At which pressure does the density of MnGeO3 (R-3) reach 6.058 g/cm³, within 0.020 g/cm³? This question is answered by calculations with r2SCAN in VASP. Runs are available at 0, 5, 10, 15 and 20 GPa and at no other settings.

The first run, at 5 GPa, gives 5.730 g/cm³. Because the current value is too low and pressure raises the density, the setting is moved accordingly. The run at 10 GPa gives 5.863 g/cm³. The last two runs suggest, by a linear estimate, a setting of about 17.3 GPa. The closest one available is 15 GPa, and it yields 5.986 g/cm³. A straight line through the last two runs reaches the target at about 17.9 GPa. The nearest available setting is 20 GPa, which gives 6.102 g/cm³. The search ends without a setting that meets the tolerance. Between the neighbouring settings 15 GPa and 20 GPa the result passes the target of 6.058 g/cm³, yet both results lie outside the tolerance. The best available is 20 GPa, which gives 6.102 g/cm³, and a straight-line estimate puts the target at about 18.1 GPa.